To find the biaxial strain in the (001) plane that brings the maximum atomic spin moment of Mn3GaN (Pm-3m) to 1.32 μB (tolerance 0.03 μB), we ran a series of PBEsol calculations in VASP. Within this study, runs can be made at -3, -1.5, 0 and +1.5 % and at no other setting.

Starting from -1.5 %, we obtain 1.52 μB.

Being too high, the result alone does not indicate the way to go, so we tried 0 % next and obtained 1.72 μB.

At -3 %, the setting closest to the linear estimate of -3.0 %, the result is 1.34 μB.

No further settings were tried, as this value falls within the tolerance. The search thus required three runs.

All calculations from this search appear in the following table, in the order in which they were run.

| strain (%) | max. spin moment of an atom (μB) |
|---|---|
| -1.5 | 1.52 |
| 0 | 1.72 |
| -3 | 1.34 |